## Screening crystals of four elements for a target effective electron mass

The question was which of 12 crystals of four elements had an effective electron mass of 0.71 mₑ, within 0.02 mₑ. The effective electron mass was calculated for one candidate at a time with WC in SIESTA. The crystal structures had been relaxed with r2SCAN before these calculations. The minimum direct gap of each candidate, known from earlier calculations, was as follows.

```
candidate,minimum direct gap (eV)
KYSn2O6 (P4/mmm),2.07
Ba3Ta2ZnO9 (P-3m1),3.55
Sr2HfTiO6 (Amm2),2.86
Al3Ga3AsP5 (P3m1),1.42
Ba2ZrTiO6 (Pmm2),2.68
HfSiSn2O8 (Cmmm),2.03
Al2In4As5P (P3m1),0.33
Lu4Cu4Se7S (Imm2),1.43
Ca3HfSnO7 (I4mm),3.38
K2SrC2O6 (R-3m),4.01
Y2AlGa3N6 (Cm),1.75
Li8GeSnO8 (Amm2),3.28
```

The search was guided by a trend seen earlier for crystals of four elements: where the minimum direct gap was larger, the effective electron mass was mostly larger as well.

The calculation for KYSn2O6, the starting candidate, gave 0.21 mₑ. To raise the value, Li8GeSnO8 was calculated next, its minimum direct gap being 3.28 eV and thus larger. The result was 0.56 mₑ. From the last two results, a straight line gave a minimum direct gap of about 3.80 eV for the target. K2SrC2O6, at 4.01 eV, was the nearest remaining crystal and gave 0.70 mₑ. This was the crystal sought, and the search ended after three runs.